Goal: find among 8 crystals of space group Cm a crystal whose Fermi velocity is 6.7 ×10⁵ m/s, within 0.1 ×10⁵ m/s. Each candidate was calculated separately with PBEsol in GPAW 26.7.0. Before these calculations, all structures had already been relaxed with PBE.

We used the known mean atomic mass of the candidates, listed here.

```
candidate,mean atomic mass (u)
VMoH,49
Ni2PI,69
TaNbCN,75
B2AsN,28
TiTaSiGe,82
CoNiPd2,83
CoPd2Pt,117
B2SbN,39
```

Earlier results had shown that, for crystals of space group Cm, the mean atomic mass and Fermi velocity mostly move in opposite directions, a higher mean atomic mass going with a lower Fermi velocity. This informed the choice.

We started with CoPd2Pt, which gave 2.9 ×10⁵ m/s.

Since the result was too low, we chose B2SbN, with a lower mean atomic mass (39 u). Its result was 6.7 ×10⁵ m/s.

This crystal met 6.7 ×10⁵ m/s, which ended the search after two runs.